Finding the biaxial strain in the (0001) plane at which Ga2TeS (P-6m2) attains a chosen volume per atom

I sought the biaxial strain in the (0001) plane at which the volume per atom of Ga2TeS (P-6m2) reaches 25.662 Å³ within 0.070 Å³, using PBE+D3(BJ) calculations in CP2K. Calculations can be carried out only at the following settings: -1.5, -0.75, 0, +0.75 and +1.5 %.

I started the search at 0 %, which gave 25.868 Å³.

It is known that stretching a crystal usually gives it more volume. As my value so far was too high, I moved to -0.75 %, where the calculation gave 25.534 Å³.

For the adjacent settings -0.75 % and 0 %, the results enclose 25.662 Å³ but remain outside the tolerance. I found the closest agreement for -0.75 %, with 25.534 Å³. Linear interpolation between -0.75 % and 0 % suggests that the target corresponds to about -0.46 %.